We sought the biaxial strain in the (0001) plane at which the strain normal to the plane of Si3Ge (P3m1) reaches −0.328 %, within 0.070 %, using PBE calculations in VASP 6.6.1. Runs are available at -2.4, -1.2, +1.2 and +2.4 % and at no other settings.

The initial setting of −1.2 % results in 0.359 %.

Given that a crystal that is stretched in a plane usually gets thinner across it, and that the value found so far is too high, the search continues at +2.4 %. The result there is −0.612 %.

A linear estimate based on the last two points places the target near +1.3 %. We therefore ran at +1.2 %, the closest setting available, and obtained −0.323 %.

This lies within the tolerance, and the search ends here.